Which of these 11 crystals that contain hafnium has a transverse speed of sound of 1.085 km/s, within 0.060 km/s? We calculate the transverse speed of sound one candidate at a time, using SevenNet-0 in SevenNet 0.13.0.

Volume per atom for each candidate, known from earlier calculations:

\begin{tabular}{lr}
\hline
candidate & volume per atom (Å³) \\
\hline
Hf6C5N (P-3m1) & 12.4 \\
Hf2Nb2SiN5 (Immm) & 10.7 \\
HfZnCu2S4 (I-42m) & 20.2 \\
BaCaHf2O6 (Pmm2) & 14.4 \\
Hf3Nb3CrN7 (Cm) & 11.2 \\
ZrHf3N4 (P-6m2) & 11.8 \\
LiHf5 (P-62m) & 21.0 \\
Ba2HfTaO6 (Fm-3m) & 14.5 \\
ZrHfW3Mo (R3m) & 18.6 \\
HfCd2SiN4 (Pc) & 14.1 \\
HfWSiGeO8 (Imm2) & 10.6 \\
\hline
\end{tabular}

Earlier results on crystals that contain hafnium are used here. In that group, the transverse speed of sound is mostly lower where the volume per atom is larger. Run 1 is Hf3Nb3CrN7. The transverse speed of sound comes out at 2.732 km/s. Too high. We choose HfZnCu2S4, with a larger volume per atom of 20.2 Å³. It gives 1.881 km/s. The result is above target. We move to a larger volume per atom and pick LiHf5 (21.0 Å³). Result: 1.125 km/s. That matches the target of 1.085 km/s. This is the crystal sought.